We have been working through 10 films with (11-20) faces that contain fluorine to find one with an ionisation energy of 9.512 eV, within 0.200 eV, by calculating the ionisation energy of each candidate in turn with HSE06 in VASP. All calculations start from structures that had previously been relaxed with PBEsol.

For each of the candidates, the band gap is available from previous calculations, as shown below.

\begin{tabular}{lrrr}
\hline
candidate & crystal structure & film & band gap (eV) \\
\hline
KLuF4(11-20) & R-3m & 5.9 Å & 8.3 \\
K3Ca3Se2C3O7F3(11-20) & – & 8 Å, Se at the surface & 3.7 \\
CsRbTiF6(11-20) & P3m1 & 9.1 Å & 6.5 \\
KCaCO3F(11-20) & – & 8 Å, O at the surface & 5.5 \\
Ca6Zn4S5F10(11-20) & – & 10 Å, Zn at the surface & 3.8 \\
Sr4Ca6S5F10(11-20) & – & 10 Å, Sr at the surface & 3.6 \\
Sc3C2F(11-20) & P-3m1 & 8.3 Å & 1.1 \\
Ca2SF2(11-20) & – & 10 Å, Ca at the surface & 4.0 \\
Ca6Pb4S5F10(11-20) & – & 10 Å, Pb at the surface & 3.1 \\
CsRbSnF6(11-20) & P3m1 & 6.2 Å & 7.5 \\
\hline
\end{tabular}

For films with (11-20) faces that contain fluorine, previous results indicate that the ionisation energy tends to be higher where the band gap is larger, and the choice of the next candidate followed this trend.

The first candidate was K3Ca3Se2C3O7F3(11-20), whose ionisation energy came out as 5.699 eV. With the value below the target, we moved to CsRbSnF6(11-20), whose band gap of 7.5 eV is larger, and found 9.486 eV. With this result the sought crystal had been found, and no further candidates were examined.